# Which of the crystals of space group Pmm2 that contain boron has the desired formation energy?

Our goal is a formation energy of -0.287 eV/atom, within 0.030 eV/atom, and the candidates are 9 crystals of space group Pmm2 that contain boron. Each is calculated separately with PBE using VASP. Below, the candidates are listed together with their mean atomic mass, which is already known.

```
candidate    mean atomic mass (u)
B4Sb3N                       52.8
MnIrB4                       48.4
Y2ScBN4                      36.2
InB3Sb4                      79.3
B4As3N                       35.3
AgRh3B4                      57.5
In2B2SbAs2P                  69.2
Er4Ni2B5                     76.4
B4P3N                        18.8
```

For crystals of space group Pmm2 that contain boron, earlier results suggest that the mean atomic mass and the formation energy tend to rise together: a higher mean atomic mass mostly comes with a higher formation energy. This guides the choice of candidates.

For the first candidate, B4P3N, the formation energy is found to be -0.329 eV/atom.

Because the last value is too low, the next candidate should have a higher mean atomic mass. Y2ScBN4, at 36.2 u, is chosen and yields -0.856 eV/atom.

Contrary to the rule of thumb, Y2ScBN4 takes us further from the target. The mean atomic mass evidently does not decide everything, and we carry on. Because the last value is too low, the next candidate should have a higher mean atomic mass. AgRh3B4, at 57.5 u, is chosen and yields 0.008 eV/atom.

A straight line through the last two results puts the target at a mean atomic mass of about 50.2 u. Of the candidates left, MnIrB4 comes nearest, at 48.4 u, and it gives -0.273 eV/atom.

This crystal is therefore the one the search was looking for.